### Tuning the volume per atom of TaSe2 (CdI2 type) by biaxial strain in the (0001) plane

Target: a volume per atom of 19.64 Å³ for TaSe2 (CdI2 type), within 0.06 Å³. Setting: biaxial strain in the (0001) plane. Method: PBE+D3(BJ) in GPAW. Calculations are available only at -4.5, -3, -1.5 and 0 %.

The search begins at 0 %, with a result of 20.91 Å³. Because stretching a crystal usually gives it more volume, a result that is too high points to -1.5 %. That setting gives 20.46 Å³. The last two runs suggest, by a straight line, about -4.2 %. The closest setting we can use is -4.5 %. It yields 19.62 Å³. The result lies within the tolerance. The search ends after three runs.